For Li4ZrTiSi2O10 (P4mm), the biaxial strain in the (001) plane is sought at which the density equals 3.31 g/cm³ within a tolerance of 0.01 g/cm³. The calculations use PET-OMat-S in UPET. At settings other than -2.4, -1.2, 0, +1.2 and +2.4 %, no runs could be done.

Starting at 0 %, one obtains 3.26 g/cm³. The current result is too low, and stretching a crystal usually lowers its density. This fixes the side on which the next setting is chosen. At −1.2 % the calculation gives 3.28 g/cm³. A straight line through the last two runs reaches the target at about −3.0 %. The nearest available setting is −2.4 %, which gives 3.31 g/cm³. With this value the tolerance is met, and the search is complete.